Finding the biaxial strain in the (110) plane that gives MgO (rock salt) a chosen mean nearest-neighbour distance

The task is to find the biaxial strain in the (110) plane at which MgO (rock salt) has a mean nearest-neighbour distance of 2.1229 Å, within 0.0010 Å. The calculations use r2SCAN in VASP. Results can be obtained at 0, +1.2, +2.4 and +3.6 % only.

The search begins at 0 %, which gives 2.0974 Å. So far the value is too low. It is known that stretching a crystal usually moves its atoms apart. This points to +2.4 % as the next setting. The result is 2.1142 Å. The linear estimate from the last two runs is about +3.6 %. The next run uses the nearest available setting, +3.6 %, and gives 2.1232 Å. This is within the tolerance of the target. The search ends with three runs in total.